Worked example: searching crystals that contain tellurium for a target transverse speed of sound

Let us find, among 14 crystals that contain tellurium, one whose transverse speed of sound is 1.454 km/s within 0.040 km/s. We calculate the candidates one by one with PBEsol in VASP 6.6.1. To guide the choice, we use the mean atomic mass, which is known for all candidates:

| candidate | mean atomic mass (u) |
|---|---|
| CdHg4Te5 (Imm2) | 155.3 |
| Zn3Te2S (P3m1) | 80.6 |
| MgZn5Te6 (Pmm2) | 93.1 |
| Li2Ga2TeS3 (C2) | 47.1 |
| SnPb3Te4 (Cmmm) | 156.3 |
| Mg2TeS (P3m1) | 52.1 |
| MnTe (I-4m2) | 91.3 |
| Mg3PtTe2Se2 (Pmmm) | 85.1 |
| MgHgTe2 (P3m1) | 120.0 |
| HgTe (wurtzite) | 164.1 |
| MgBeHg2Te4 (P3m1) | 118.1 |
| Cd3TeSe2 (P-3m1) | 103.8 |
| Zn3Te2S (I-4m2) | 80.6 |
| Zn2CdTe3 (P3m1) | 104.3 |

Among crystals that contain tellurium, a higher mean atomic mass has mostly gone with a lower transverse speed of sound in earlier results, which tells us where to look.

As a first try we take Mg2TeS. The calculated transverse speed of sound is 2.092 km/s. That's above the target. Next is MgBeHg2Te4, whose mean atomic mass is higher at 118.1 u, and it gives 1.528 km/s. The last two results define a straight line that meets the target at a mean atomic mass of around 126.8 u. The nearest remaining crystal is MgHgTe2 (120.0 u), which gives 1.434 km/s. So this crystal is the one we were looking for.